Among 11 crystals of space group R3m that contain sulfur, one with an effective electron mass of 0.58 mₑ (tolerance 0.02 mₑ) is sought. Candidates are calculated one by one using LDA in CP2K. Starting point: minimum direct gap per candidate, from earlier calculations.

```
candidate,minimum direct gap (eV)
Bi2Te2S,0.40
Y3InSe3S3,1.67
MgAlGa3CdS8,1.47
Zn3CdHgS5,0.60
Zn2Cd5S7,0.97
GaInS2,0.82
ScBi2SbS6,0.57
MgZn4CdS6,1.52
MgZnCd2S4,1.37
MoSeS,1.73
MoS2,1.84
```

Among crystals of space group R3m that contain sulfur, a larger minimum direct gap has mostly gone with a larger effective electron mass in earlier results, and the search uses this to choose the next candidate. The first candidate is Bi2Te2S. Its effective electron mass comes out as 0.11 mₑ. The value falls short of the target. Next is Y3InSe3S3, which has a larger minimum direct gap (1.67 eV). Result: 0.50 mₑ. This is too low, so a crystal with a larger minimum direct gap is next: MoS2, with 1.84 eV. It gives 0.59 mₑ. This crystal meets the target, and no further candidates need to be checked.